Target: a Young's modulus of 362.13 GPa for ZrC (rock salt), within 2.00 GPa. The share of Zr replaced by Hf is varied in PET-OMAD-S runs with UPET. Settings are limited to 0, 25, 50, 75 and 100 %.

At 25 %, the first run gives 354.52 GPa.

Too low. One run gives no direction, so the second is at 75 %, giving 373.34 GPa.

A straight line through the two latest runs hits the target at about 45 %. At 50 %, the nearest available setting, the result is 362.59 GPa.

The result is within tolerance, which ends the search after three runs.